TiSiC2 (P3m1): strain normal to the plane controlled by biaxial strain in the (0001) plane

Which biaxial strain in the (0001) plane gives TiSiC2 (P3m1) a strain normal to the plane of 1.9 %, to within 0.2 %? PET-OMAD-S runs in UPET 0.3.1 settle this. Only the settings -2.4, -1.2, +1.2 and +2.4 % are available for runs.

The first run, at −1.2 %, gives 1.3 %. So far the value is too low, and a crystal that is stretched in a plane usually gets thinner across it. Hence the next run uses −2.4 %. Result: 2.3 %. Neither −2.4 % nor −1.2 %, which are neighbours, gives a result within the tolerance of the target, although 1.9 % lies between their results. The best is −2.4 % at 2.3 %. Interpolating linearly gives about −1.9 % for the target.